Adjustment of biaxial strain in the (001) plane to reach a prescribed strain normal to the plane for TiAl (P4/mmm)

The biaxial strain in the (001) plane at which the strain normal to the plane of TiAl (P4/mmm) reaches 3.050 % within 0.300 % is sought. It is determined by PET-OMAD-S calculations with UPET 0.3.1. Runs are restricted to -3, -1.5, +1.5 and +3 %, and no other settings can be used.

The calculation at +1.5 % yields -1.782 %. It is known that a crystal that is stretched in a plane usually gets thinner across it. With the current value too low, -3 % was therefore chosen next, and 2.977 % was obtained. The target of 3.050 % is thus met within the tolerance, and the search is concluded after two runs.